I am looking for a crystal among 14 crystals of space group Fmmm whose density is 18.4 g/cm³, give or take 0.2 g/cm³. Each candidate is calculated separately with r2SCAN+SOC in the unnamed plane-wave code.

For each candidate I already have the mean atomic mass:

```
candidate  mean atomic mass (u)
TiMoSi                    57.30
In3Ru2Pb                 125.63
HfTaSi                   129.17
TaW2Si6                   79.68
TaMoSi                   101.66
NbW2Si6                   69.90
VW2Si6                    65.24
InRu2Pb3                 156.43
ZrTaSi                   100.09
HfMoSi                   100.84
W2MoSi6                   70.24
TaW2                     182.88
NbMoSi                    72.31
ZrMoSi                    71.75
```

I picked the candidate using earlier results for crystals of space group Fmmm, where the density is mostly higher when the mean atomic mass is higher. The first calculation, for ZrTaSi, gives a density of 9.6 g/cm³. Since the result is below the target, I picked a crystal with a higher mean atomic mass: TaW2, at 182.88 u. It gives 18.4 g/cm³. TaW2 reaches 18.4 g/cm³, close enough to 18.4 g/cm³, and ends the search.